We want to find the biaxial strain in the (001) plane at which SrCl2 (fluorite) has a density of 3.13 g/cm³, give or take 0.01 g/cm³. To find it, we run PBE+D3(BJ) in ABINIT. We can only run the calculation at a fixed set of settings, namely 0, +1, +2 and +3 %.

So first we try +1 %. That gives 3.09 g/cm³.

The value so far is too low. We know that stretching a crystal usually lowers its density, so the next setting should lie on the side that corrects this. That points to 0 %, which gives 3.13 g/cm³.

This result is within the tolerance, which ends the search.